Looking for a target minimum direct gap among crystals of space group Pm that contain selenium

We are looking for a crystal among 8 crystals of space group Pm that contain selenium with a minimum direct gap of 0.72 eV, give or take 0.06 eV. Each candidate is calculated in turn with LDA in Quantum ESPRESSO. Before these calculations, all structures were relaxed with PBEsol.

The table below gives the mean atomic mass of each candidate, which is known beforehand.

\begin{tabular}{lr}
\hline
candidate & mean atomic mass (u) \\
\hline
Cd4Te3Se & 114 \\
Cd4Se3S & 90 \\
Zn4Te3Se & 90 \\
Zn4SeS3 & 55 \\
Zn4Se3S & 66 \\
Cd4SeS3 & 78 \\
Mg4Te3Se & 70 \\
Mg4Se3S & 46 \\
\hline
\end{tabular}

The choice is guided by a trend seen in earlier results for crystals of space group Pm that contain selenium: the ones with a higher mean atomic mass mostly have a smaller minimum direct gap.

First up is Cd4Te3Se, with a minimum direct gap of 0.26 eV. The result is below the target, so we move to a lower mean atomic mass and try Cd4Se3S, at 90 u. It gives 0.42 eV. That is too low. The next candidate, Cd4SeS3, has a lower mean atomic mass (78 u) and gives 0.67 eV. So this crystal matches within the tolerance, and the search stops here.